Screening of crystals that contain tin for a target mean nearest-neighbour distance

For 13 crystals that contain tin, the mean nearest-neighbour distance is computed one by one with PBE using VASP 6.6.1, until a value of 2.103 Å within 0.030 Å is found.

Known values of the mean atomic mass are given for all candidates in the following table.

| candidate | mean atomic mass (u) |
|---|---|
| YNb5VSn6 (Cmm2) | 101.28 |
| CoNiPd2Si2Sn2 (Pm) | 78.01 |
| Ca2SnPbO6 (Pmm2) | 50.21 |
| Mg2SnO4 (spinel) | 33.05 |
| Ba2ZrSnO6 (Fm-3m) | 58.06 |
| Cu2AuPdSn2 (Cmmm) | 111.32 |
| Cu2SnAsP (P4mm) | 70.34 |
| HfSnS4 (I-4m2) | 70.91 |
| BaSnSeO2 (P4/mmm) | 73.40 |
| GaAgSn (R3m) | 98.77 |
| La6SnPb (P4/mmm) | 144.92 |
| Mo6SnS8 (R-3) | 63.39 |
| Si5Ge2Sn (Cm) | 50.55 |

Among crystals that contain tin, those with a higher mean atomic mass have mostly been found to have a larger mean nearest-neighbour distance as well. The choice is guided accordingly.

The search is begun with Si5Ge2Sn, for which 2.412 Å is obtained. As the value lies above the target, Mg2SnO4 is selected, having a lower mean atomic mass of 33.05 u. It gives 2.025 Å. The value falls short of the target. Next, Ca2SnPbO6 is chosen for its higher mean atomic mass (50.21 u), and 2.112 Å is obtained. The target, 2.103 Å, is met by this crystal, which is therefore the one sought.